We have 14 crystals that contain nitrogen and want the one whose Young's modulus is 201.8 GPa, within 10.0 GPa. Each candidate gets its own PET-OMAD-S calculation in UPET, one after another. To start with, this is the volume per atom of each candidate from earlier calculations:

| candidate | structure | volume per atom (Å³) |
|---|---|---|
| NbIn3N4 | Pm-3m | 12.196 |
| Zr2Hf3N5 | R-3m | 11.538 |
| NbMoN2 | P6_3/mmc | 10.192 |
| Zr2Hf3N5 | Immm | 11.530 |
| AlGa4P4N | R3m | 18.057 |
| Al5GaIn2As6N2 | Cm | 20.541 |
| Hf3Ge3N8 | P-6 | 14.530 |
| Hf4CN3 | C2/m | 11.582 |
| HfZnN2 | I4_1/amd | 11.039 |
| Zr2HfTi3N6 | C2/m | 10.581 |
| GaBN2 | P3m1 | 8.585 |
| Zr2HfCN2 | Imm2 | 11.950 |
| ZrCu2N2 | P-3m1 | 10.766 |
| YAlIn2N4 | P2/m | 12.044 |

What guides the choice is a trend in earlier results for crystals that contain nitrogen: where the volume per atom is larger, the Young's modulus is mostly lower.

1. Beginning with Zr2HfTi3N6, we get a Young's modulus of 377.4 GPa.
2. The value lies above the target. A crystal with a larger volume per atom should help, so NbIn3N4 (12.196 Å³) is next, giving 207.6 GPa.

With that result, close to 201.8 GPa, this crystal is the one the search was looking for.